This search looks for a band gap of 1.368 eV, within 0.060 eV, among 9 films with (100) faces, calculating one candidate at a time with PBEsol in VASP.

For each candidate, the mean nearest-neighbour distance from earlier calculations is as follows:

| candidate | crystal structure | film | mean nearest-neighbour distance (Å) |
|---|---|---|---|
| Sc3Ga2N5(100) | C2/m | 18.0 Å | 2.0879 |
| Mn2Cu3(100) | C2/m | 7.3 Å | 2.4998 |
| MgCuO2(100) | Pmn2_1 | 6.6 Å | 1.8367 |
| TiO2(100) | P4_2/mnm | 9.2 Å | 1.8473 |
| ZnO(100) | P4_2/mnm | 5.5 Å | 1.8667 |
| Al2GaP3(100) | Imm2 | 5.8 Å | 2.3392 |
| GaIn2As2N(100) | Imm2 | 3.8 Å | 2.1290 |
| TaSiAs(100) | P4/nmm | 5.2 Å | 2.5755 |
| Pb5Se3S2(100) | I4/mmm | 6.4 Å | 2.8517 |

Within films with (100) faces, earlier results indicate that the band gap is mostly smaller where the mean nearest-neighbour distance is larger. This guides which candidate comes next.

The first candidate is Pb5Se3S2(100), with a band gap of 0.000 eV. Since the result lies below the target, Al2GaP3(100) comes next, with a smaller mean nearest-neighbour distance of 2.3392 Å. Its value is 0.374 eV. Below the target. Next is ZnO(100), whose mean nearest-neighbour distance is smaller at 1.8667 Å, giving 1.373 eV. With this result, the crystal sought is found after three runs.